### Finding a crystal with a given band gap among crystals of space group P-4m2

Here the task was to find, among 11 crystals of space group P-4m2, a crystal with a band gap of 4.5 eV (tolerance 0.2 eV). We worked through them one by one with HSE06 calculations in VASP 6.6.1. Before any of this, the crystal structures had been relaxed with PBE.

This was the mean atomic mass we already knew for each candidate:

```
candidate   mean atomic mass (u)
HfSnO4                      60.2
GaAlN2                      31.2
Mn3AgN                      57.3
HfGeO4                      52.5
ZnBeS2                      34.6
ZnPbTe2                    131.9
AlBN2                       16.5
Zn2HgSn3P6                  72.8
HfPbO4                      74.9
ZrHf2TiO8                   52.0
AlInBi2                    139.9
```

Among crystals of space group P-4m2, earlier results showed a higher mean atomic mass mostly going with a smaller band gap, and that guided which candidate we picked. First up was HfGeO4. Its band gap was 2.5 eV. With the result below the target, we chose AlBN2, which had a lower mean atomic mass at 16.5 u, and got 4.4 eV. This was the crystal we wanted, so we stopped there.